**The share of Se replaced by Te that gives Mo4Se3S5 (Pm) a chosen mean nearest-neighbour distance**

This entry finds the share of Se replaced by Te at which the mean nearest-neighbour distance of Mo4Se3S5 (Pm) reaches 2.449 Å, within 0.003 Å. Calculations with LDA in CP2K 2026.2 supply each value. Runs are possible at 0, 33.3, 66.7 and 100 % only.

Starting at 100 %, the calculation gives 2.469 Å. The first result, from a setting at the end of the range, lies above the target. The remaining settings all lie on one side, and the search picks 33.3 % from them. This run returns 2.433 Å. A linear estimate from the last two runs puts the target near 63 %. The run at 66.7 %, the closest setting available, gives 2.449 Å. This lies within the tolerance, so the search stops here.

The table below lists every run described above, in the order of execution.

| share replaced (%) | mean nearest-neighbour distance (Å) |
|---|---|
| 100 | 2.469 |
| 33.3 | 2.433 |
| 66.7 | 2.449 |